**Strain along [0001] under uniaxial stress needed for a target band gap of AlBiO3 (R3c)**

Aim: find the strain along [0001] under uniaxial stress at which the band gap of AlBiO3 (R3c) reaches 2.958 eV, within 0.006 eV. Calculations with PW91 in FLEUR answer this. The structures used here come from a relaxation with PBEsol. That step came first. The choice of setting is limited to -2.4, -1.2, 0, +1.2 and +2.4 %.

The search starts at −1.2 %. The result is 2.919 eV.

The value is too low. One run does not show the direction. A second run at −2.4 % gives 2.893 eV.

The direction was wrong. The next run is at 0 %. Result: 2.948 eV.

Right direction, too short a step. Next run further on, at +1.2 %: 2.976 eV.

Between 0 % and +1.2 % there is no further setting. The target 2.958 eV lies between their results. Neither is within the tolerance. We report 0 % as the closest, with 2.948 eV. A straight line through the two results gives about +0.4 %.